## Selecting the biaxial strain in the (111) plane for a given density in Mn3Zn4Cu (Im-3m)

This section seeks the biaxial strain in the (111) plane for which Mn3Zn4Cu (Im-3m) attains a density of 7.59 g/cm³, allowing a deviation of 0.01 g/cm³. The density is calculated with SevenNet-0 using SevenNet 0.13.0. Runs were possible at -3, -2, -1 and 0 % only, and the discussion below is confined to these settings.

The search begins at 0 %, where the result is 7.43 g/cm³. At -1 %, the calculation gives 7.51 g/cm³. This setting was selected because the preceding value was too low and because stretching a crystal usually lowers its density. Linear estimation from the two latest runs suggests a setting of about -2.0 %. The nearest available choice, -2 %, is calculated next and yields 7.59 g/cm³. The result agrees with the target of 7.59 g/cm³ to within the tolerance, so no further runs are required.